At which uniaxial strain along x does the volume per atom of SiO2 (rutile) reach 7.90 Å³, within 0.01 Å³? This is answered by calculations with LDA in the unnamed plane-wave code. Calculations are available only at the following settings: 0, +0.6, +1.2, +1.8, +2.4 and +3 %.

Starting at +2.4 %, the calculation gives 7.84 Å³. So far the value is too low. It is known that stretching a crystal usually gives it more volume. The search therefore moves to +3 %, with the result 7.89 Å³. The result lies within the tolerance of the target value, and the search stops after two runs.